Selecting among crystals with the half-Heusler structure by minimum optical phonon frequency

This section searches 12 crystals with the half-Heusler structure for a minimum optical phonon frequency of 199.0 cm⁻¹, with a tolerance of 6.0 cm⁻¹. The calculations use PBE in Quantum ESPRESSO 7.5 and proceed candidate by candidate.

The volume per atom of each candidate has been calculated before. The table that follows reports these results.

| candidate | volume per atom (Å³) |
|---|---|
| YPtBi | 25.5 |
| ScPtSb | 21.7 |
| TaFeSb | 17.6 |
| ScTlGe | 26.3 |
| VCoSi | 13.3 |
| CoMoSi | 14.2 |
| ScPdSb | 21.6 |
| PdPtSi | 15.7 |
| CuPtSb | 19.4 |
| ZrPtSn | 22.0 |
| ZrCoSb | 18.9 |
| ScInSn | 27.7 |

Among crystals with the half-Heusler structure, a larger volume per atom has in earlier results mostly gone together with a lower minimum optical phonon frequency. The search draws on this tendency.

1. We begin with CoMoSi, which gives 260.4 cm⁻¹.
2. Since the value is too high, the next candidate should have a larger volume per atom. For ZrCoSb (18.9 Å³), the result is 199.5 cm⁻¹.

This lies within the tolerance. This crystal is the one that was sought.